### Selecting from crystals of space group Pmmm by density of states near the Fermi level

One candidate at a time, calculations with WC in SIESTA 5.4.2 determine the density of states near the Fermi level until one of 10 crystals of space group Pmmm gives 0.567 states/eV per atom within 0.030 states/eV per atom.

The table below lists the volume per atom for each candidate, taken from earlier calculations.

| candidate | volume per atom (Å³) |
|---|---|
| Ni3Pt | 11.765 |
| FeNi3 | 10.651 |
| MoSnO4F2 | 15.448 |
| FeCoNiPd | 11.850 |
| Ti3TaSi4 | 14.637 |
| Na6SeC | 28.484 |
| Ta2CuAu | 15.940 |
| Ti2CdPb | 19.224 |
| Na6TeC | 31.872 |
| TaNbV2Si4 | 14.224 |

Earlier results for crystals of space group Pmmm show that those with a larger volume per atom mostly have a lower density of states near the Fermi level. This guides the choice of candidates. The first result, for MoSnO4F2, is 0.236 states/eV per atom. Since the value lies below the target, the search picks FeNi3, whose volume per atom of 10.651 Å³ is smaller. It gives 1.017 states/eV per atom. The last two results, joined by a straight line, point to a volume per atom of about 13.415 Å³. TaNbV2Si4 (14.224 Å³) lies nearest and gives 0.593 states/eV per atom. The search ends here, after three runs, with this crystal as the answer.